This section describes how I searched 11 films with (11-20) faces for an electron affinity of 3.37 eV (within 0.03 eV), computing the electron affinity for each candidate in turn with r2SCAN+rVV10 in VASP. The crystal structures had been relaxed with PBEsol before these calculations.

The table below gives the band gap of every candidate, taken from earlier calculations.

| candidate | crystal structure | film | band gap (eV) |
|---|---|---|---|
| Sn2PbS3(11-20) | P-3m1 | 8.2 Å | 1.07 |
| AlIn2Sb2As(11-20) | P3m1 | 6.6 Å | 0.42 |
| MgZnO2(11-20) | – | 8 Å, Mg at the surface | 1.36 |
| Ge3Sn(11-20) | R3m | 6.3 Å, H-capped | 1.29 |
| Mg3Zn5Sn2O10(11-20) | – | 8 Å, Sn at the surface | 2.16 |
| Li2Ga2SeS3(11-20) | – | 8 Å, Se at the surface | 2.40 |
| Ga4SbAsN2(11-20) | – | 7 Å, Sb at the surface | 0.76 |
| KBiS2(11-20) | R-3m | 6.1 Å | 0.97 |
| GeSnTeSe(11-20) | R3m | 8.3 Å | 0.73 |
| MgZnSe2(11-20) | P3m1 | 8.2 Å | 2.96 |
| LiGaS2(11-20) | – | 8 Å, S at the surface | 2.57 |

For films with (11-20) faces, earlier calculations show that the electron affinity mostly falls as the band gap rises: a larger band gap usually comes with a smaller electron affinity. This guided my choice.

For the first candidate, AlIn2Sb2As(11-20), the calculation gives 4.64 eV. Because this is too high, I picked LiGaS2(11-20) next, with a larger band gap (2.57 eV). The calculation yields 3.80 eV. The value is above the target. Moving to a larger band gap, I calculated MgZnSe2(11-20), whose band gap is 2.96 eV, and found 3.39 eV. The search therefore ends here, with this crystal as the one sought.